The task is to find the biaxial strain in the (11-20) plane at which CuScO2 (R-3m) has a band gap of 2.38 eV, within 0.01 eV. I use r2SCAN calculations in VASP for it. I can run the calculations at 0, +1.5, +3 and +4.5 % and at no other settings.

The first result, at 0 %, is 2.51 eV. The first run was made at an extreme of the available settings, and the value obtained was too high. Only the settings on one side therefore remain, and +1.5 % is taken next. It gives 2.44 eV. Drawing a straight line through the last two results, I expect the target near +2.8 %. I run the nearest available setting, +3 %, and get 2.38 eV. This meets the target 2.38 eV within the tolerance, so no further runs are needed.